To find out which thickness of a film with (100) faces brought the surface energy of TiNiSi2 (Pmn2_1) to 1.681 J/m² (within 0.005 J/m²), I did a series of calculations in Quantum ESPRESSO with PBEsol. The set of settings open to calculation was 3.8, 5.7, 7.6 and 9.5 Å, and nothing else.

Starting at 3.8 Å, I got 1.706 J/m².

The result from the first run, made at an end setting, was too high. Because no setting existed past that end, the search could only continue in one direction, and 5.7 Å gave 1.683 J/m².

That met the target: at 5.7 Å the value was 1.683 J/m², against 1.681 J/m², after two runs in total.